Which share of Ga replaced by Al gives GaN (wurtzite) the density we want

This search looks for the share of Ga replaced by Al that gives GaN (wurtzite) a density of 6.1 g/cm³, within 0.1 g/cm³. All runs use PBEsol in VASP 6.6.1. The available settings are 0, 33.3, 66.7, 83.3 and 100 %, and no others can be run.

The first run, at 83.3 %, gives 3.8 g/cm³. That is too low, and from one run we cannot tell which way to go, so the second run is at 66.7 %. It gives 4.3 g/cm³. Drawing a straight line through the last two results puts the target near 7 %. We run the closest setting, 0 %, and get 6.1 g/cm³. This is close enough to the target of 6.1 g/cm³, which ends the search after three runs.